The aim here is to find the pressure at which the lattice parameter c of IrOsSe4 (P2/m) reaches 6.473 Å, within 0.003 Å. This is done with calculations using rVV10 in the unnamed code. No settings other than 0, 1, 2 and 3 GPa can be used in the calculations.

The value at 0 GPa, the first setting tried, is 6.491 Å.

Because pressure usually shortens the lattice parameters, and the value at this point is too high, it makes sense to move to 1 GPa. This run gave 6.472 Å. This result is close enough to the target of 6.473 Å, and the search stops after two runs.